Among 10 crystals of space group Pna2_1 that contain nitrogen, the one with a lattice parameter c of 5.0385 Å, within 0.0200 Å, is sought. The lattice parameter c is calculated for one candidate at a time, with PET-OMat-S in UPET.

For each candidate, the mean atomic mass is known in advance. The values are as follows.

```
candidate,mean atomic mass (u)
CdGeN2,53.26
MgGeN2,31.24
InAlN2,42.45
ZnGeN2,41.51
MnSiN2,27.76
ScAlN2,24.99
ZnSnN2,53.03
ZnSiN2,30.37
MgSiN2,20.10
BeSiN2,16.28
```

For crystals of space group Pna2_1 that contain nitrogen, earlier results indicate that mean atomic mass and lattice parameter c mostly rise together. The candidates are chosen with this in mind.

The first candidate is MgGeN2. Its lattice parameter c comes out as 5.2259 Å.

The result is too high. A lower mean atomic mass is therefore sought. MgSiN2 is chosen (20.10 u), and it gives 5.0304 Å.

This crystal meets the requirement. The search is finished after two runs.